Search among crystals that contain gallium for a target effective electron mass

Target: effective electron mass of 0.40 mₑ, tolerance 0.01 mₑ. Candidates: 13 crystals that contain gallium. Method: PBE. Program: VASP. Calculations are made one candidate at a time.

Table: band gap of each candidate, taken from earlier calculations.

```
candidate     structure  band gap (eV)
GaB3P4            P-43m          0.402
Ga3InP4              Pm          0.897
AlGaIn4P6            Cm          0.847
Ga4As3P           I-42m          0.496
AlGa3In2P6           C2          1.328
NbGaO4             Cmmm          1.590
LiGaAsI             R3m          0.681
Al3Ga4As7           R3m          0.600
Al5GaSb2As4          P1          0.862
ZnAl2Ga2CdO8       C2/m          1.636
YAl4GaN6             C2          2.952
ScGaO3               Cm          2.737
YGa9In2N12           P1          1.179
```

Selection rule, valid for crystals that contain gallium: a larger band gap mostly indicates a larger effective electron mass, according to earlier results.

Starting with AlGaIn4P6, the calculation yields an effective electron mass of 0.08 mₑ. To raise the result, ScGaO3 is chosen, whose band gap is larger (2.737 eV). Its value is 0.40 mₑ. This is the crystal that was looked for. No further candidates are examined.